To determine the biaxial strain in the (001) plane that gives Si3Ge3N8 (Imm2) a density of 5.43 g/cm³ (within 0.01 g/cm³), I performed calculations with PBEsol in SIESTA. Calculations are available only at the following settings: -2, -1, 0, +1 and +2 %.

The first run, at 0 %, gives 5.30 g/cm³. The search has so far produced a value that is too low. As stretching a crystal usually lowers its density, the setting to try next is -2 %. Its result is 5.43 g/cm³. The result falls within the tolerance, and two runs were enough to reach it.